This search targets a lattice parameter b of 3.71 Å (within 0.01 Å) for SnGeSiC (Pmm2), varying the pressure. All runs use PET-MAD-S 1.6 in UPET. Runs can be performed at 0, 4, 8, 12 and 16 GPa, but not at any intermediate setting.

The first calculation, at 0 GPa, yields 3.88 Å. So far the value is too high. We know that pressure usually shortens the lattice parameters, so the search continues with 8 GPa and obtains 3.75 Å. Drawing a straight line through the latest two points puts the target near 10.5 GPa. At 12 GPa, the closest setting, the result is 3.71 Å. This is within the tolerance, so the search ends here after three runs.